A crystal with a maximum zone-centre phonon frequency without LO shift of 758 cm⁻¹, within 20 cm⁻¹, was searched for among 9 crystals of space group R3m. To this end, the maximum zone-centre phonon frequency without LO shift was computed with Quantum ESPRESSO, using LDA, for one candidate at a time. Below, the bulk modulus known from earlier calculations is tabulated for each of the candidates.

```json
[
  {"candidate": "YSc2AlN4", "bulk modulus (GPa)": 218.8},
  {"candidate": "MgHgS2", "bulk modulus (GPa)": 63.3},
  {"candidate": "AlB3As2P2", "bulk modulus (GPa)": 128.3},
  {"candidate": "Be3CdSe3S", "bulk modulus (GPa)": 77.4},
  {"candidate": "Al2SbAs", "bulk modulus (GPa)": 64.5},
  {"candidate": "BeHgS2", "bulk modulus (GPa)": 75.5},
  {"candidate": "BaTiS3", "bulk modulus (GPa)": 79.8},
  {"candidate": "Al4AsP3", "bulk modulus (GPa)": 86.2},
  {"candidate": "TiSi4C5", "bulk modulus (GPa)": 216.6}
]
```

The choice of the next candidate was based on earlier results for crystals of space group R3m, according to which a higher bulk modulus is mostly accompanied by a higher maximum zone-centre phonon frequency without LO shift.

The search was started with BaTiS3, giving 351 cm⁻¹. As the value was too low, TiSi4C5 was taken next because of its higher bulk modulus of 216.6 GPa. A value of 899 cm⁻¹ was obtained. The value being above the target, the next candidate was AlB3As2P2, which has a lower bulk modulus (128.3 GPa). It gave 757 cm⁻¹. Agreement within the tolerance was thereby obtained, and the search among the crystals was ended after three runs.